**Searching crystals of space group Pnnm for a wanted density of states near the Fermi level**

Target: a density of states near the Fermi level of 0.8 states/eV per atom, within 0.1 states/eV per atom, among 8 crystals of space group Pnnm. Each candidate is calculated separately with PBEsol in CP2K 2026.2.

From earlier calculations, the mean nearest-neighbour distance of each candidate is already known:

```
candidate  mean nearest-neighbour distance (Å)
WSb2                                     2.769
PtGe2                                    2.516
W2C                                      2.102
NiAs2                                    2.337
PtSe2                                    2.541
MnO2                                     1.877
NiSe2                                    2.421
PdSe2                                    2.532
```

The choice leans on earlier results for crystals of space group Pnnm, where a larger mean nearest-neighbour distance has mostly meant a higher density of states near the Fermi level.

Candidate 1 is PtGe2, with a density of states near the Fermi level of 0.4 states/eV per atom.

The result is below the target, so the next candidate should have a larger mean nearest-neighbour distance. WSb2 has 2.769 Å and comes out at 0.8 states/eV per atom.

That matches the target of 0.8 states/eV per atom, and the search is done after two runs.